Calculations with r2SCAN in the unnamed code are used to find the biaxial strain in the (110) plane that brings the mean nearest-neighbour distance of ZnCu2GeSe4 (I-42m) to 2.4192 Å within 0.0010 Å. Only the following settings can be evaluated: 0, +0.75, +1.5 and +2.25 %.

The search begins at 0 %, which gives 2.4054 Å. The value so far is too low. Since stretching a crystal usually moves its atoms apart, the next run uses +0.75 %, which gives 2.4123 Å. Using a linear estimate from the last two runs, the target lies at about +1.50 %. The nearest available setting, +1.5 %, gives 2.4195 Å. This is within the tolerance of the target, and the search ends.